### Screening crystals that contain oxygen for a chosen value of longitudinal speed of sound

I want to find which of 13 crystals that contain oxygen has a longitudinal speed of sound of 6.898 km/s, within 0.100 km/s. I calculate the longitudinal speed of sound one candidate at a time with SevenNet-l3i5 in SevenNet.

Each candidate is listed with its mean atomic mass, known beforehand.

| candidate | mean atomic mass (u) |
|---|---|
| ZrHfSn2O8 (Pm) | 52.93 |
| Sc3GaO6 (R-3) | 30.06 |
| Ta2ZnO6 (P4_2/mnm) | 58.14 |
| TiAlBi2O6 (R3) | 58.88 |
| Al4AgAu3O8 (Imm2) | 58.42 |
| BaSrTiSnO6 (Pmm2) | 48.75 |
| VAl3O6 (R-3) | 22.79 |
| NaHf2BiO6 (Fm-3m) | 68.49 |
| TiSnPb2O6 (P4mm) | 67.70 |
| ScTaO4 (P2_1/c) | 48.32 |
| LaYAl2O6 (P-3m1) | 37.78 |
| ZnIn2SiO6 (R-3) | 41.91 |
| HfVO4 (I4_1md) | 48.90 |

For crystals that contain oxygen, earlier results suggest that the longitudinal speed of sound is mostly lower when the mean atomic mass is higher. I pick the next candidate with this in mind. Starting with ZrHfSn2O8, I obtain a longitudinal speed of sound of 5.168 km/s. To bring the value up I go to a lower mean atomic mass: LaYAl2O6 at 37.78 u gives 6.827 km/s. The result is close enough to 6.898 km/s, which makes this the crystal I was after.